# Picking one of the crystals that contain zirconium by its effective electron mass

We look for an effective electron mass of 0.448 mₑ, within 0.040 mₑ, among 11 crystals that contain zirconium. Each candidate is calculated in turn with revPBE in SIESTA. Before these calculations, the structures had been relaxed with PBE. Earlier calculations give the following values of band gap for the candidates.

\begin{tabular}{lrr}
\hline
candidate & structure & band gap (eV) \\
\hline
LiZr2BiO6 & P4/mmm & 1.881 \\
Zr2PtSnS8 & C2/c & 0.691 \\
ZrHfSn2O8 & I-4 & 3.001 \\
SrCaZr2O6 & P4/mmm & 3.267 \\
ZrHfO4 & P2\_1 & 3.690 \\
La4Zr3HfO14 & R-3m & 4.089 \\
Zr3HfO8 & P1 & 3.657 \\
La2Zr2O7 & Fd-3m & 4.038 \\
Ba2ZrTiO6 & P4/mmm & 2.191 \\
ZrHf3O8 & P-1 & 4.407 \\
ZrHf3O8 & P1 & 3.864 \\
\hline
\end{tabular}

Earlier results for crystals that contain zirconium show that those with a larger band gap mostly have a larger effective electron mass. This guides the choice of the next candidate.

We start with ZrHf3O8 (P-1). Its effective electron mass comes out as 0.946 mₑ.

The result is too high. We move to a crystal with a smaller band gap, ZrHfSn2O8 (3.001 eV), which gives 0.426 mₑ.

That matches the target 0.448 mₑ within the tolerance, and the search ends after two runs.